# Setting the strain along [001] under uniaxial stress so that TiSiGe (C2/c) has the required volume per atom

Problem: at which strain along [001] under uniaxial stress does the volume per atom of TiSiGe (C2/c) reach 14.95 Å³, to within 0.01 Å³? This is answered by calculations with MACE-MPA-0 in MACE. The available settings are -1, 0, +1 and +2 %. Runs cannot be performed anywhere else.

Starting at 0 %, the calculation gives 15.03 Å³.

So far the result is too high, and stretching a crystal usually gives it more volume. This points to -1 %, where we obtain 14.95 Å³. That lies within the tolerance, and the search is complete after two runs.